# Setting the band gap of MgSiAs2 (I-42d) through the choice of pressure

We look for the pressure that brings the band gap of MgSiAs2 (I-42d) to 0.94 eV, to within 0.01 eV, with PBEsol calculations run in the unnamed plane-wave code. No setting other than 0, 0.5, 1 and 2 GPa can be run.

The run at 0 GPa comes first and returns 1.06 eV. Since the first run, at an extreme setting, came out too high, the search can only move in one direction. 1 GPa is next and yields 1.01 eV. A straight line through the last two runs reaches the target near 2.40 GPa. The nearest available setting is 2 GPa, which gives 0.95 eV. The result is close enough to 0.94 eV, and the search ends here.